I search for the biaxial strain in the (10-10) plane at which the volume per atom of YRu3Si2 (P6/mmm) comes to 15.36 Å³, accepting a deviation of 0.04 Å³. Each run is a PBEsol calculation in VASP. For the calculations, I am limited to -3, -1.5, 0, +1.5 and +3 %.

I start at +3 %, which gives 16.24 Å³. So far the value is too high. From physics, stretching a crystal usually gives it more volume. I therefore continue with 0 %, and the result is 15.71 Å³. The straight line through the last two runs crosses the target at about -2.0 %. I therefore calculate at -1.5 %, the nearest setting, which yields 15.48 Å³. The last step went the right way but not far enough, so I go on to -3 %. It gives 15.26 Å³. The target of 15.36 Å³ lies between the results for -3 % and -1.5 %, which are neighbouring settings, but neither result is within the tolerance. The closest is -3 %, with 15.26 Å³. A straight line between the two results reaches the target at about -2.3 %.